At which pressure does the lattice parameter a of WMoO6 (P4mm) come to 5.303 Å, within 0.001 Å? This was answered with PBE calculations in VASP. Runs were possible only at 0, 1.5, 3 and 4.5 GPa.

A first calculation at 0 GPa returned 5.331 Å.

It is known that pressure usually shortens the lattice parameters. Because the current value was too high, 3 GPa was chosen next. It gave 5.313 Å.

From a straight line through the last two points, the target lay at about 4.7 GPa. A run at the nearest available setting, 4.5 GPa, returned 5.303 Å.

This was close enough to 5.303 Å to end the search. In total it took three runs.